Calculations with PBE (VASP) were used to establish which biaxial strain in the (010) plane brings the minimum direct gap of TaNbAl2O8 (Cm) to 3.878 eV, with a tolerance of 0.004 eV. Only the settings -2.4, -1.2, 0, +1.2 and +2.4 % were accessible in the calculations.

Starting at 0 %, the calculation yields 3.908 eV. To see which way to move from a value that is too high, the setting is changed to −1.2 %, where the result is 3.942 eV. Joining the last two runs by a straight line gives an estimate of about +1.1 %, and the closest setting that can be used, +1.2 %, gives 3.878 eV. Since this is within the tolerance, no further runs are needed, and the search is complete after three runs.